For MgSiN2 (R3m), the aim is a minimum direct gap of 2.16 eV, within 0.03 eV. The question is what biaxial strain in the (0001) plane gets there, and rSCAN calculations in VASP 6.6.1 answer it. Not every setting is open to calculation. Runs can be carried out at -3, -1.5, 0, +1.5 and +3 % only.

To begin with, a calculation at +3 % yields 1.78 eV.

A shortfall at the very edge of the range tells us where not to look. The search therefore continues on the one remaining side with 0 %, which returns 2.15 eV. This run at 0 % gives 2.15 eV, close enough to 2.16 eV. The search took two runs.